The task in this entry is to find, among 13 crystals of space group P6_3/mmc, one whose band gap is 0.414 eV within 0.080 eV. Each candidate is calculated separately with HSE06 in VASP. Before these calculations I relaxed the crystal structures with a different method, r2SCAN.

I list the candidates with their mean atomic mass, which is known in advance.

```json
[
  {"candidate": "LaN", "mean atomic mass (u)": 76.5},
  {"candidate": "SrCuSb", "mean atomic mass (u)": 91.0},
  {"candidate": "MgTe2", "mean atomic mass (u)": 93.2},
  {"candidate": "Na3Bi", "mean atomic mass (u)": 69.5},
  {"candidate": "MgSe2", "mean atomic mass (u)": 60.7},
  {"candidate": "Si", "mean atomic mass (u)": 28.1},
  {"candidate": "MgS2", "mean atomic mass (u)": 29.5},
  {"candidate": "Sn", "mean atomic mass (u)": 118.7},
  {"candidate": "RuPbO3", "mean atomic mass (u)": 71.3},
  {"candidate": "SrInSn", "mean atomic mass (u)": 107.0},
  {"candidate": "LiNbO2", "mean atomic mass (u)": 33.0},
  {"candidate": "MgCuSb", "mean atomic mass (u)": 69.9},
  {"candidate": "YFeO3", "mean atomic mass (u)": 38.5}
]
```

The choice is guided by a trend seen earlier for crystals of space group P6_3/mmc. Where the mean atomic mass is higher, the band gap is mostly smaller. MgS2 comes first and gives 2.072 eV. Since the result lies above the target, I choose a candidate with a higher mean atomic mass. It is LaN (76.5 u), and the result is 1.288 eV. Too high. I therefore pick SrInSn, whose mean atomic mass is higher at 107.0 u, and obtain 0.000 eV. Drawing a straight line through the two latest results, I expect the target at a mean atomic mass of roughly 97.2 u. Among those left, MgTe2, at 93.2 u, is nearest, and I obtain 0.000 eV. Too low. I therefore pick SrCuSb, whose mean atomic mass is lower at 91.0 u, and obtain 0.415 eV. This is the crystal I was looking for.